The question addressed by these PBE calculations in CP2K 2026.2 is at which biaxial strain in the (0001) plane the density of Ge (P6_3/mmc) equals 5.223 g/cm³, within a tolerance of 0.020 g/cm³. Runs can be performed at -2.4, -1.2, 0, +1.2 and +2.4 %, and at no settings in between.

At 0 %, the first calculation gives a value of 5.014 g/cm³. At this point the result is too low. It is known that stretching a crystal usually lowers its density. This points the search toward -2.4 %, where the value is 5.221 g/cm³. Since this falls within the tolerance, the search is finished.